Among 10 lead-doped crystals that contain tin, a crystal with a change in volume per atom of 1.0 % within 0.1 % is sought. The change in volume per atom is obtained for one candidate after another from r2SCAN calculations in VASP. The candidates and their distance to the site's neighbours, as obtained in earlier calculations, are listed in the table below.

| candidate | crystal structure | defect | mean distance to neighbours (Å) |
|---|---|---|---|
| SnSbPS6 | R3 | Pb-doped, cell of 36 atoms | 2.884 |
| InSnO4 | I-4m2 | Pb-doped, cell of 30 atoms | 2.152 |
| GaCuSn2O6 | R3 | Pb-doped, cell of 40 atoms | 2.418 |
| In2CdSnAs4 | I-42m | Pb-doped, cell of 32 atoms | 2.707 |
| SiSn6O8 | F-43m | Pb-doped, cell of 30 atoms | 2.231 |
| InNi3Sn2 | P6/mmm | Pb-doped, cell of 36 atoms | 2.667 |
| Ge3Sn3TeSe5 | P3m1 | Pb-doped, cell of 36 atoms | 3.183 |
| SnS2 | I4_1/amd | Pb-doped, cell of 24 atoms | 2.673 |
| Ca3Rh4Sn13 | Pm-3n | Pb-doped, cell of 40 atoms | 3.396 |
| Ba2TiSnO6 | Fm-3m | Pb-doped, cell of 40 atoms | 2.146 |

Earlier results for lead-doped crystals that contain tin show that those with a larger distance to the site's neighbours mostly have a smaller change in volume per atom. This guides the choice of the next candidate.

The search begins with Pb-doped SnS2. Its change in volume per atom is calculated as 1.5 %. To lower the result, the next crystal has a larger distance to the site's neighbours: Pb-doped SnSbPS6, at 2.884 Å. Its calculation gives 0.5 %. Drawing a straight line through the two most recent results gives a distance to the site's neighbours of roughly 2.779 Å. Among those left, Pb-doped In2CdSnAs4 (2.707 Å) is nearest and yields 0.7 %. The search is closed without a match. Based on the results obtained and the rule used to guide the search, the desired crystal should have a distance to the site's neighbours between 2.673 Å and 2.707 Å, but none of the remaining candidates falls in that range. The closest result was that of Pb-doped In2CdSnAs4, at 0.7 %.